# Progress report: uniaxial strain along z and the volume per atom of ScAl3 (Cu3Au type)

This part concerns ScAl3 (Cu3Au type). Using LDA calculations in the unnamed code, I search for the uniaxial strain along z at which its volume per atom is 16.10 Å³, give or take 0.02 Å³. I have set up calculations at -3, -2.4, -1.8, -1.2, -0.6 and 0 % only. Settings between these values are not possible.

I started at −2.4 %, which gives 16.00 Å³.

The value so far was too low. Since stretching a crystal usually gives it more volume, I moved to −0.6 %, on the side this points to, and obtained 16.30 Å³.

Drawing a straight line through the last two results, I estimate the target at roughly −1.80 %. I ran the closest available setting, −1.8 %, and got 16.10 Å³.

This is within the tolerance, so I stopped the search after three runs.